Finding the share of S replaced by Se that gives WMo3S8 (Imm2) a target lattice parameter a

For WMo3S8 (Imm2), the lattice parameter a should come to 3.2891 Å, within 0.0070 Å. Calculations with r2SCAN+D3(BJ) in VASP determine the share of S replaced by Se needed. Calculations are available only at the following settings: 0, 12.5, 50, 75 and 100 %.

The first run, at 12.5 %, gives 3.1851 Å. Since the result is too low and one run cannot tell the direction, a second run follows at 50 %. It gives 3.2348 Å. The linear estimate from the last two runs is about 91 %. We take 100 %, the nearest setting available, and obtain 3.3019 Å. The target lies between the results at 50 % and 100 %, so 75 % comes next. It gives 3.2673 Å. Neither 75 % nor 100 % gives a result within the tolerance, although the target of 3.2891 Å falls between them and no setting lies in between. Of the two, 100 % comes closer, with 3.3019 Å. A straight line through both results meets the target at roughly 91 %.

For reference, the runs are repeated below in the sequence in which they were performed.

```
share replaced (%)   a (Å)
12.5                3.1851
50                  3.2348
100                 3.3019
75                  3.2673
```